Calculations with PBEsol in VASP 6.6.1 were used to establish the biaxial strain in the (110) plane at which TaC (rock salt) attained a density of 14.183 g/cm³, with a tolerance of 0.020 g/cm³. The grid of settings comprised 0, +0.75, +1.5 and +2.25 % only.

Starting at 0 %, we obtained 14.606 g/cm³. The value obtained so far was too high. Since stretching a crystal usually lowers its density, the next run used +0.75 %, which gave 14.466 g/cm³.

A straight line through the last two runs reached the target at about +2.27 %. The nearest available setting was +2.25 %, which gave 14.176 g/cm³. This was within the tolerance, and the search ended.